Using PBEsol in VASP, we search for the biaxial strain in the (001) plane at which the volume per atom of TaVRu2 (P4/mmm) lies within 0.010 Å³ of 14.235 Å³. The setting cannot be varied freely here, because results can be obtained at -2.25, -1.5, -0.75 and 0 % and at no other values.

At 0 %, the starting point, the result is 14.313 Å³.

At this stage the value is too high. It is known that stretching a crystal usually gives it more volume, and so the setting -0.75 % should bring the value closer to the target. The run gives 14.230 Å³. This falls within the tolerance, and with it the search ends after two runs in all.